The goal is a formation energy of -0.646 eV/atom, to within 0.020 eV/atom, among 9 crystals of space group Pmn2_1. Candidates are calculated one after another with rev-vdW-DF2 in VASP. The candidates and their known mean atomic mass:

\begin{tabular}{lr}
\hline
candidate & mean atomic mass (u) \\
\hline
W2TeS3 & 98.6 \\
Sn2NF & 67.6 \\
Ga2NCl & 47.2 \\
WMoTe4 & 131.7 \\
CuGeSeS & 61.8 \\
PtWSe4 & 115.8 \\
ZnPbTe2 & 131.9 \\
NbCrSe4 & 76.8 \\
Al2NCl & 25.9 \\
\hline
\end{tabular}

Earlier results for crystals of space group Pmn2_1 show that those with a higher mean atomic mass mostly have a higher formation energy. This guides the choice of candidates. The calculation for ZnPbTe2, the first candidate, yields -0.234 eV/atom. Above the target. Next is NbCrSe4, whose mean atomic mass is lower at 76.8 u, with a result of -0.638 eV/atom. That is the crystal sought. Search complete after two runs.